**Crystals of space group Pm that contain nitrogen: looking for a given band gap**

Our goal is a band gap of 0.41 eV, within 0.08 eV, among 11 crystals of space group Pm that contain nitrogen. We run PBEsol in Quantum ESPRESSO on one candidate at a time. Earlier calculations give the mean nearest-neighbour distance for each of the candidates, as listed below.

```
candidate    mean nearest-neighbour distance (Å)
ScInN2                                     2.248
HfGeSn4N8                                  1.978
Hf3Nb2Mo3N8                                2.199
In4PN3                                     2.205
ZrZnAl2N4                                  1.924
TiTaWN3                                    2.149
NbW2CN2                                    2.040
SiGe4SnN8                                  1.821
Hf2GeN4                                    1.947
Zr2SiN4                                    1.888
Ga2InBN4                                   1.778
```

For crystals of space group Pm that contain nitrogen, earlier results suggest that the mean nearest-neighbour distance and the band gap move in opposite directions: a larger mean nearest-neighbour distance mostly means a smaller band gap. The choice of candidate follows this rule.

We start with TiTaWN3, which gives 0.00 eV. We are below the target. The next crystal, HfGeSn4N8, has a smaller mean nearest-neighbour distance (1.978 Å) and gives 0.46 eV. This crystal meets the target of 0.41 eV within the tolerance, so we stop after two runs.